Finding a crystal with a given band gap among crystals of three elements

The task is to find, among 13 crystals of three elements, a crystal with a band gap of 3.9 eV. The tolerance is 0.2 eV. The calculations use HSE06 in VASP 6.6.1, one candidate at a time. Before these calculations, the structures were relaxed with another method. That method was PBEsol. Before the search, the mean atomic mass is known for all candidates. Here are the values.

| candidate | structure | mean atomic mass (u) |
|---|---|---|
| Ti2SnO6 | C222 | 34.5 |
| PbTe2O5 | P2_1/c | 67.8 |
| Al2InN3 | Immm | 35.1 |
| TaVS5 | P-1 | 56.0 |
| BiSbTe3 | C2 | 142.7 |
| NaCuO2 | C2/m | 29.6 |
| ScAlP2 | P3m1 | 33.5 |
| Ta4AsP3 | C2 | 111.5 |
| SnSb2O6 | R3 | 50.9 |
| Al3AsP2 | Cm | 36.3 |
| HfTaO4 | P2_1/c | 70.6 |
| Al2SbAs | Pmm2 | 62.7 |
| Al2CO | P-6m2 | 20.5 |

For crystals of three elements, earlier results link mean atomic mass and band gap. When the mean atomic mass is higher, the band gap is mostly smaller. This guides the search.

1. The first crystal tried is Ti2SnO6. The result is 5.2 eV.
2. The value lies above the target. So the next candidate should have a higher mean atomic mass. We take Al2SbAs, whose mean atomic mass is 62.7 u. The result is 1.3 eV.
3. A straight line through the last two results puts the target at a mean atomic mass of about 43.9 u. Among the remaining candidates, SnSb2O6 comes nearest, at 50.9 u. It gives 2.4 eV.
4. A linear estimate from the last two results points to a mean atomic mass of about 34.8 u. The closest remaining candidate is Al2InN3, with 35.1 u. Its result is 3.8 eV.

The value meets the target of 3.9 eV. The search ends with this crystal.